Target: an effective electron mass of 0.458 mₑ for KLiI2O8 (R-3m), within 0.009 mₑ. The pressure is varied in PBEsol runs with VASP 6.6.1. Settings are limited to 0, 2.5, 5 and 7.5 GPa.

Starting at 0 GPa gives 0.544 mₑ. Because the first run already sits at the end of the available range and its result is too high, the search continues on the one remaining side with 2.5 GPa, which yields 0.455 mₑ. With this result inside the tolerance, the search is complete.